The task is to find the share of Sc replaced by Zr at which Sc2BC2 (I4/mmm) has a volume per atom of 11.600 Å³, within 0.008 Å³. The calculations use PBEsol in VASP. The available settings are limited to 0, 25, 50, 75 and 100 %.

The search begins at 100 %, which gives 11.752 Å³. The first run used a setting at one end of the range. Its value was too high. Only settings on one side remain. The next run uses 75 %. It gives 11.679 Å³. A straight line through the last two runs reaches the target near 48 %. The nearest available setting is 50 %, which gives 11.597 Å³. This is within the tolerance. The search ends.